# Matching a wanted band gap among crystals that contain cadmium

Which of 10 crystals that contain cadmium has a band gap of 1.61 eV, to within 0.07 eV? We calculate the band gap with HSE06@PBE in GPAW, one candidate at a time. The crystal structures used here had been relaxed beforehand with r2SCAN. The table below lists the mean atomic mass of each candidate, which is already known.

| candidate | structure | mean atomic mass (u) |
|---|---|---|
| K6ZnCdH10 | I-42m | 23.47 |
| MgCdHgTe3 | Imm2 | 120.02 |
| Cd4CCl4 | I4/mmm | 67.05 |
| Cd4SeS3 | P3m1 | 78.10 |
| MgZn4CdTe6 | Cm | 96.99 |
| Zn2Cd3HgSe6 | Cm | 95.20 |
| Mg3Zn2CdTe6 | Pm | 90.14 |
| Zn2CdO3 | R3 | 48.53 |
| MgCdSeS | P3m1 | 61.94 |
| Na4ZnCdS4 | I222 | 39.80 |

Earlier results for crystals that contain cadmium show that those with a higher mean atomic mass mostly have a smaller band gap. We use this to guide the choice. Starting with Zn2Cd3HgSe6, we obtain 1.17 eV. This is too low, so we turn to a crystal with a lower mean atomic mass: Cd4SeS3, whose mean atomic mass is 78.10 u. It gives 1.62 eV. This value is within the tolerance, so this crystal is the one we wanted.